## Target volume per atom for Ba2ZnHgO4 (P2): a search over the biaxial strain in the (100) plane

I looked for the biaxial strain in the (100) plane at which the volume per atom of Ba2ZnHgO4 (P2) reaches 19.626 Å³, within 0.040 Å³, by calculating it with PBE in VASP 6.6.1. Only 0, +1.5, +3 and +4.5 % can be used as settings.

At 0 %, the first calculation yields 19.070 Å³. The value so far is too low. Since stretching a crystal usually gives it more volume, I moved to +1.5 %, which gave 19.338 Å³. Drawing a straight line through the two most recent results puts the target at roughly +3.1 %. The nearest setting I can use is +3 %. It gives 19.628 Å³. The value is within the tolerance, so the search was complete after three runs.